For AlGaO3 (R3m), the task is to tune the biaxial strain in the (11-20) plane until the volume per atom is 9.64 Å³ to within 0.02 Å³. The calculations were done with PBEsol in VASP 6.6.1. We can only run at -1.6, -0.8, 0, +0.8 and +1.6 %, which means the closest match among those is the best we can report.

At +0.8 %, the first calculation comes out at 9.67 Å³. As the value is too high and stretching a crystal usually gives it more volume, the search shifts to 0 %. That run gave 9.59 Å³. No setting hits the target here. 0 % and +0.8 % are neighbours, and 9.64 Å³ lies between their results, but neither lands within the tolerance. The closest is +0.8 %, with 9.67 Å³. A straight line between the two results reaches 9.64 Å³ at about +0.50 %.